The question was which of 10 crystals of space group P4/nmm would reach a product of resistivity and mean free path of 9.1 ×10⁻¹⁶ Ω m², to within 1.0 ×10⁻¹⁶ Ω m². To answer it, the product of resistivity and mean free path was calculated for one candidate after another with PBEsol, using the unnamed code.

From earlier calculations, the volume per atom of every candidate was already known. These values are listed below.

| candidate | volume per atom (Å³) |
|---|---|
| ZrTiGe | 17.92 |
| TaSiSb | 17.88 |
| PdRu | 13.95 |
| NaAlGe | 21.07 |
| Ti2Pd | 15.76 |
| NiRu | 11.96 |
| InCu2 | 15.23 |
| PtRu | 14.17 |
| ZrIn | 22.39 |
| ZrGeSb | 20.57 |

For crystals of space group P4/nmm, earlier results had shown that a larger volume per atom mostly went with a larger product of resistivity and mean free path. The next candidate was chosen with this in mind. The first calculation was for NaAlGe, and the result was 65.5 ×10⁻¹⁶ Ω m². Because the result was too high, the search turned to a smaller volume per atom. NiRu, with a volume per atom of 11.96 Å³, gave 4.6 ×10⁻¹⁶ Ω m². The value was too low. The next candidate therefore had a larger volume per atom: PdRu, with 13.95 Å³, which gave 5.2 ×10⁻¹⁶ Ω m². This was too low, so a crystal with a larger volume per atom was chosen next: PtRu, whose volume per atom was 14.17 Å³. It gave 5.5 ×10⁻¹⁶ Ω m². Since the result was below the target, I moved to a larger volume per atom and took Ti2Pd (15.76 Å³). This gave 9.6 ×10⁻¹⁶ Ω m². This was the crystal that was being looked for, so the search ended.